The goal is a volume per atom of 19.135 Å³ for SnPbO2 (R3m), within 0.050 Å³. We vary the biaxial strain in the (0001) plane and calculate each setting with PBE in GPAW. Only -3, -1.5, 0, +1.5 and +3 % are available as settings for the runs.

We begin with 0 %, which gives 19.004 Å³. So far the result is too low. We know that stretching a crystal usually gives it more volume, so the next run uses +3 % and gives 19.443 Å³.

A straight line through the last two points meets the target at roughly +0.9 %. At +1.5 %, the nearest setting, we get 19.246 Å³. The search ends without a match. The neighbouring settings 0 % and +1.5 % bracket 19.135 Å³, yet both results miss the tolerance. +1.5 % comes closest at 19.246 Å³, and linear interpolation between the two puts the target at about +0.8 %.

The following table collects the runs described above in the order in which they were carried out.

| strain (%) | volume per atom (Å³) |
|---|---|
| 0 | 19.004 |
| 3 | 19.443 |
| 1.5 | 19.246 |